### Band gap of Si3SnC4 (P-43m) as a function of strain along [111] under uniaxial stress

The strain along [111] under uniaxial stress at which the band gap of Si3SnC4 (P-43m) comes to 1.856 eV, within 0.010 eV, is sought. Calculations were performed with GFN1-xTB in tblite 0.8.0. No settings other than -3.6, -2.4, -1.2 and 0 % were considered in the calculations.

A first run is made at 0 %. It gives 2.101 eV. A value that was too high was obtained in the first run, which used one of the two extreme settings. The remaining candidates all lay on one side, and −2.4 % was taken next. The result was 1.954 eV.

By a linear estimate from the last two runs, the target lies at about −4.0 %. The run is made at the nearest available setting, −3.6 %, and gives 1.855 eV. The target 1.856 eV is thereby reached within the tolerance, and no further runs were made.